The aim of this part of the work was to locate the share of S replaced by Se for which the mean nearest-neighbour distance of La2S2O (Pnma) equals 2.5875 Å within a tolerance of 0.0020 Å. The calculations were carried out with PBEsol in VASP. Since runs are possible only at 0, 12.5, 50, 75 and 100 %, the answer is restricted to these values.

The search started from 12.5 %, which gives a value of 2.5622 Å. The result lies below the target. Because one run alone does not indicate the direction of change, we carried out a second calculation at 0 %, which yields 2.5515 Å. The straight line defined by the last two results crosses the target at approximately 42 %, so the next run was made at 50 %, the nearest available setting. It yields 2.5809 Å. Because the value moved towards the target but fell short, we went on to 75 %, where the calculation yields 2.5869 Å. The result is thus within the tolerance, and the search concluded after four runs in total.